The target is a Debye temperature of 246.2 K within 10.0 K. Candidates are 9 crystals that contain hydrogen, calculated successively with PBE in SIESTA. From earlier calculations, the candidates have the following volumes per atom:

| candidate | volume per atom (Å³) |
|---|---|
| Ca2AsH (P4/mmm) | 22.352 |
| Na3LiH4 (Pm-3m) | 12.883 |
| K4HBr3 (Pm-3m) | 35.601 |
| RbK3H4 (Pm-3m) | 24.466 |
| LaH2 (fluorite) | 15.139 |
| FeCu2H6 (Fm-3m) | 6.281 |
| Na4H3F (Pm-3m) | 13.817 |
| Li2NiH4 (I4/mmm) | 8.322 |
| KNaH2 (P4/mmm) | 19.121 |

Earlier results for crystals that contain hydrogen show that a larger volume per atom mostly goes with a lower Debye temperature, which guides the choice.

We start with LaH2, whose Debye temperature comes out as 347.3 K.

Too high. A larger volume per atom is needed, so RbK3H4 (volume per atom 24.466 Å³) is calculated, giving 272.6 K.

The value is too high. K4HBr3, with a larger volume per atom (35.601 Å³), gives 182.7 K.

The search ends without a match. The results so far and the guiding rule place the wanted volume per atom between 24.466 Å³ and 35.601 Å³, but no untried candidate falls in this interval. The closest result is that of RbK3H4, at 272.6 K.